The question addressed was at which biaxial strain in the (001) plane the volume per atom of KGaSe2 (I-42d) attains 28.954 Å³, within 0.020 Å³. It was answered by r2SCAN calculations performed with VASP 6.6.1. Calculations can be performed only at the following settings: 0, +0.8, +1.6 and +2.4 %.

A first calculation was made at 0 %, yielding 28.848 Å³. A value that is too low has been obtained up to this point. Since stretching a crystal usually gives it more volume, the setting +1.6 % is selected next, and the result is 29.088 Å³.

A straight line through the last two runs reaches the target at about +0.71 %. The nearest available setting, +0.8 %, was used next and gave 28.949 Å³. The target of 28.954 Å³ is thus met within the tolerance, and the search is ended after three runs.